Setting the band gap of CeO2 (fluorite) by adjusting the pressure

Which pressure brings the band gap of CeO2 (fluorite) to 2.07 eV, within 0.01 eV? PBEsol calculations in CP2K 2026.2 give the answer. We can run at 0, 2.5, 5 and 10 GPa only.

A first run at 10 GPa yields 2.14 eV. Because the first run already sits at the end of the available range and its result is too high, the search continues on the one remaining side with 2.5 GPa, which yields 2.04 eV. From the last two runs, a straight line points to about 4.7 GPa. Running at the nearest setting, 5 GPa, gives 2.07 eV. With this result inside the tolerance, the search is complete.